We want the strain along [100] under uniaxial stress at which ZrMoSi3Ge (Amm2) has a density of 6.32 g/cm³, to within 0.01 g/cm³, and we find it with PBEsol calculations in CP2K. The possible settings are -2.25, -1.5, -0.75 and 0 %. Runs at other values are not an option.

A first calculation at 0 % yields 6.23 g/cm³. With the current value too low, we can use a simple physical fact. Stretching a crystal usually lowers its density. Following this, the search moves to −1.5 % and obtains 6.29 g/cm³. The linear estimate from the last two runs is about −2.25 %. The nearest setting to that is −2.25 %, and the run there gives 6.32 g/cm³. That is close enough, and the search ends.